Which of the crystals that contain indium has the wanted bulk modulus

Our goal is a bulk modulus of 68.70 GPa, within 1.00 GPa, among 10 crystals that contain indium. We run MACE-MPA-0 in MACE on one candidate at a time.

For each candidate, the mean nearest-neighbour distance is known from previous calculations:

| candidate | mean nearest-neighbour distance (Å) |
|---|---|
| Ga6In2SbAsP6 (Cm) | 2.43 |
| In5B2Sb7 (R3m) | 2.62 |
| AlIn2P3 (I-4m2) | 2.49 |
| GaIn2As3 (Cm) | 2.58 |
| Ga3InSbP3 (R3m) | 2.47 |
| GaInB2N4 (P2/m) | 1.56 |
| AlGaInAs3 (Cc) | 2.51 |
| ScInSeO2 (P2/m) | 2.19 |
| In2AgAu2 (P-3m1) | 2.83 |
| LiInS2 (R-3m) | 2.66 |

We can use a trend from earlier results here. For crystals that contain indium, those with a larger mean nearest-neighbour distance mostly have a lower bulk modulus.

The search begins with ScInSeO2. Its bulk modulus is 74.92 GPa. Since the result is too high, the next candidate should have a larger mean nearest-neighbour distance. We take Ga3InSbP3 (2.47 Å) and get 66.23 GPa. Drawing a straight line through the last two points, we expect the target near a mean nearest-neighbour distance of 2.39 Å. We pick Ga6In2SbAsP6 (2.43 Å), the nearest remaining, and get 68.33 GPa. That matches the target within the tolerance, and the search ends with this crystal.